Elastic constant C13 of HfB2 (P6/mmm) and the share of Hf replaced by Ta required for a given value

Which share of Hf replaced by Ta gives HfB2 (P6/mmm) an elastic constant C13 of 189 GPa, to a tolerance of 3 GPa? Runs with PET-OMAD-S in UPET settle the question. Only the settings 0, 25, 75 and 100 % may be used for the runs.

The search begins at 25 %, which gives 140 GPa. The result lies below the target. To learn which way to go, a second calculation is made at 75 %, giving 183 GPa. The change was in the right direction but too small, and 100 %, further along, is tried next, giving 190 GPa. This falls within the tolerance of the target, so the search ends.